The pressure is to be found at which AlB3N4 (Pmm2) has a lattice parameter c of 4.688 Å, within 0.001 Å. Calculations are done with PBE+D3(BJ) in VASP 6.6.1. Runs can be performed at the following settings only: 0, 1, 2, 3 and 4 GPa.

The first run is made at 0 GPa. Result: 4.705 Å. So far the result is too high. It is known that pressure usually shortens the lattice parameters. The next setting was therefore 2 GPa, which gave 4.696 Å. A linear estimate from the last two runs puts the target near 3.8 GPa. The closest setting available is 4 GPa, which gives 4.689 Å. With this, the target of 4.688 Å is matched within the tolerance. The search ends here.